**Searching crystals of three elements for a chosen minimum direct gap**

The task: find, among 12 crystals of three elements, a crystal whose minimum direct gap equals 4.06 eV to within 0.10 eV. PBE calculations in CP2K handle one candidate at a time. Earlier calculations give the mean nearest-neighbour distance of each candidate, as the following table lists.

| candidate | mean nearest-neighbour distance (Å) |
|---|---|
| Pb7Se5S2 (Immm) | 3.05 |
| Rb2SeBr6 (Fm-3m) | 2.90 |
| ZrNiGe (half-Heusler) | 2.56 |
| NaLiO (half-Heusler) | 2.27 |
| ZrTiO4 (F-43m) | 1.85 |
| Al3AsP2 (I-4m2) | 2.41 |
| Al2InAs3 (I-4m2) | 2.52 |
| CdPb3Se4 (R-3m) | 3.03 |
| InPS4 (I-4) | 2.14 |
| AlB2N3 (Cmc2_1) | 1.62 |
| Mg2GeO4 (P-3m1) | 1.88 |
| Si5Ge6Sn (Cm) | 2.44 |

Earlier results on crystals of three elements guide the search. In that group, crystals whose mean nearest-neighbour distance is larger mostly have a smaller minimum direct gap. The first candidate is Mg2GeO4, and its minimum direct gap comes out as 3.11 eV. The value lies below the target, so the next candidate has a smaller mean nearest-neighbour distance: AlB2N3 at 1.62 Å, giving 4.64 eV. Fitting a straight line to the last two results places the target at a mean nearest-neighbour distance of about 1.72 Å. ZrTiO4, at 1.85 Å, is the closest of those left, and its result is 3.88 eV. To meet the target of 4.06 eV, the wanted crystal should have a mean nearest-neighbour distance between 1.62 Å and 1.85 Å, as the rule and the results so far indicate. No candidate that remains untried lies there. The search ends with ZrTiO4 nearest, at 3.88 eV.